Matching a target band gap within crystals of space group R-3m

Which of these 9 crystals of space group R-3m reaches a band gap of 0.8 eV (within 0.1 eV)? We check one candidate after another with GLLB-SC calculations in GPAW. These calculations start from structures that had already been relaxed with PBEsol.

We already have the mean atomic mass for each candidate, so we list it here:

\begin{tabular}{lr}
\hline
candidate & mean atomic mass (u) \\
\hline
ZrSi5N8 & 24.6 \\
InAgO2 & 63.7 \\
CdPbSe2 & 119.4 \\
GaInN2 & 53.1 \\
Zr3Si3N8 & 33.6 \\
ScTlSe2 & 101.8 \\
NaSbN2 & 43.2 \\
Ca2PI & 59.5 \\
ScGaN2 & 35.7 \\
\hline
\end{tabular}

The choice is guided by a trend seen in earlier results for crystals of space group R-3m: the ones with a higher mean atomic mass mostly have a smaller band gap.

Starting with ZrSi5N8, we get 3.5 eV. The result is above the target, so we move to a higher mean atomic mass and try ScTlSe2, at 101.8 u. It gives 1.3 eV. A linear estimate from the last two results points to a mean atomic mass of roughly 119.3 u. The closest remaining candidate is CdPbSe2, at 119.4 u, which gives 0.8 eV. The result falls inside the tolerance, so this crystal is the one we were after.